This memo describes a search among 10 films with (100) faces for one with an ionisation energy of 4.50 eV, within 0.04 eV. Candidates are calculated one by one with PBEsol in VASP.

Values of the band gap from earlier calculations are available for all candidates and are tabulated below.

```
candidate,crystal structure,film,band gap (eV)
GaInAs2(100),Pmn2_1,4.2 Å,1.5
RbPC2N2(100),–,"9 Å, P at the surface",2.8
GaAlSb2(100),P-4m2,10.9 Å,0.4
Li3Al2GaO6(100),C2/m,4.3 Å,2.3
SnSiO4(100),I-4,8.0 Å,3.0
Li2CN2(100),I4/mmm,7.3 Å,3.6
AlIn2Sb3(100),I-4m2,4.5 Å,1.0
Si3GeSn2(100),Imm2,"8.2 Å, H-capped",0.8
SnPbTeSe(100),P4/nmm,8.8 Å,0.5
LaInO3(100),Pnma,5.9 Å,2.3
```

Earlier results for films with (100) faces show that those with a larger band gap mostly have a higher ionisation energy. This guides the choice of the next candidate.

The search begins with GaInAs2(100). Its ionisation energy is calculated as 5.21 eV. To lower the result, the next crystal has a smaller band gap: Si3GeSn2(100), at 0.8 eV. Its calculation gives 4.48 eV. This crystal matches the target of 4.50 eV within the tolerance. The search ends after two runs.